Among 15 crystals that contain tin, which one has a formation energy of -1.475 eV/atom to within 0.070 eV/atom? I find out by calculating candidates one by one with r2SCAN, in the unnamed code. The following table collects the mean nearest-neighbour distances of the candidates, taken from earlier calculations.

```
candidate            structure  mean nearest-neighbour distance (Å)
SiGeSnPbO8                Imm2                                1.865
InAuSn                    R-3m                                2.846
Cd2GeSnO6                   R3                                1.979
SiSn                      R-3m                                2.555
Sn4TeSe2S5                  Cm                                2.634
V6SiSn                    Pm-3                                2.362
NaSnP                   P6_3mc                                2.722
Cd3Ni2Pt2Sn3                Pm                                2.643
ZnCuSn2O6                   R3                                2.035
RbSnI3        cubic perovskite                                3.359
TiNi4SnO8                F-43m                                1.944
AuSn                    P4/mmm                                3.048
ZnIn2SnO6                   R3                                2.052
CaSn3Se4                 Pm-3m                                3.002
CuSnSb                  Pmn2_1                                2.593
```

Earlier results for crystals that contain tin show that those with a larger mean nearest-neighbour distance mostly have a higher formation energy, and I use this to guide the choice.

1. For Sn4TeSe2S5, the first candidate, the result is -0.424 eV/atom.
2. The value exceeds the target. Next comes Cd2GeSnO6, with a smaller mean nearest-neighbour distance of 1.979 Å, and it gives -1.589 eV/atom.
3. The linear estimate through the last two points is a mean nearest-neighbour distance of 2.043 Å. The nearest candidate still open is ZnCuSn2O6, with 2.035 Å. The result is -1.475 eV/atom.

This crystal meets the target of -1.475 eV/atom, so the search ends here.